Screening crystals of the CsCl type for a wanted longitudinal speed of sound

We are looking among 13 crystals of the CsCl type for one with a longitudinal speed of sound of 7.209 km/s, to within 0.100 km/s. Each candidate is calculated separately with SevenNet-l3i5 in SevenNet 0.13.0. The following table collects the mean nearest-neighbour distance of the candidates from earlier calculations.

| candidate | mean nearest-neighbour distance (Å) |
|---|---|
| TiCu | 2.6669 |
| MnSi | 2.4403 |
| AlCo | 2.4721 |
| NiB | 2.1492 |
| HfCu | 2.8020 |
| AlNi | 2.4996 |
| InPd | 2.8657 |
| LiPd | 2.6000 |
| AlRh | 2.6030 |
| ScRu | 2.7838 |
| TiMo | 2.7416 |
| CoSn | 2.7324 |
| GaRu | 2.6282 |

For crystals of the CsCl type, earlier results show a longitudinal speed of sound that is mostly lower where the mean nearest-neighbour distance is larger. We let this guide which candidate to try.

1. We begin with ScRu and obtain 5.196 km/s.
2. Too low. The next candidate is MnSi, with a smaller mean nearest-neighbour distance of 2.4403 Å, and it gives 6.335 km/s.
3. A linear estimate from the last two results points to a mean nearest-neighbour distance of about 2.1767 Å. The closest remaining candidate is NiB, at 2.1492 Å. It gives 7.213 km/s.

This is close enough: NiB gives 7.213 km/s.